The aim was to find the biaxial strain in the (100) plane at which the in-plane stress of GaIn3P4 (Cm) reached 0.750 GPa, within 0.100 GPa. This was answered with PET-MAD-S 1.6 calculations in UPET. No runs were possible between or beyond the listed settings, which were -1, -0.5, +0.5 and +1 %.

The search began at +1 %, which gave 1.461 GPa.
So far the value had been too high. It is known that more stretching needs more tensile stress. On that basis -0.5 % was chosen next, and it gave -0.733 GPa.
A linear estimate from the last two runs put the target at about +0.51 %. The run was made at +0.5 %, the nearest available, and gave 0.756 GPa.
The result fell within the tolerance, and no further runs were needed.